The aim was to find the share of N replaced by C that brings the lattice parameter c of TaNbN (P31m) to 4.917 Å, within 0.001 Å. The calculations used PBEsol in VASP. Only the settings 0, 33.3, 66.7 and 100 % can be computed.

At 100 %, the first calculation gave 4.908 Å. At the end of the range, the first run fell short of the target. This leaves only settings on one side as candidates. We therefore turn to 33.3 %. It gives 4.917 Å. This lies within the tolerance of the target value. No further runs are needed.